Finding the share of Sb replaced by As that gives AlGaIn2Sb4 (Pmm2) a chosen longitudinal speed of sound

At what share of Sb replaced by As does the longitudinal speed of sound of AlGaIn2Sb4 (Pmm2) reach 4.217 km/s, within 0.030 km/s? Calculations with PET-OMat-S in UPET 0.3.1 answer this. For this search, the available settings are 0, 25, 50 and 75 %. Values in between cannot be calculated.

Run one is at 50 %. It yields 4.035 km/s. That is too low. One run does not show which way to go. So a second run follows at 25 %. It gives 3.859 km/s.

Next comes a linear estimate. The last two runs point to about 76 %. At 75 %, the closest setting, the result is 4.219 km/s. The result matches 4.217 km/s within the tolerance. We stop here.

The next table collects the runs described above. Their order is the order in which they were made.

```
share replaced (%)  longitudinal speed of sound (km/s)
50                                               4.035
25                                               3.859
75                                               4.219
```